Pressure and the lattice parameter c of LaAu (Cmcm)

The task is to find the pressure that brings the lattice parameter c of LaAu (Cmcm) to 4.735 Å. A deviation of up to 0.001 Å is accepted. We use PBEsol in VASP. Only the settings 0, 0.5, 1 and 2 GPa are available for runs.

The search begins at 0 GPa, with a result of 4.749 Å. A value that is too high calls for a change of setting. Since pressure usually shortens the lattice parameters, the change went toward 1 GPa. This gave 4.735 Å. The result lies within the tolerance. No further runs are needed.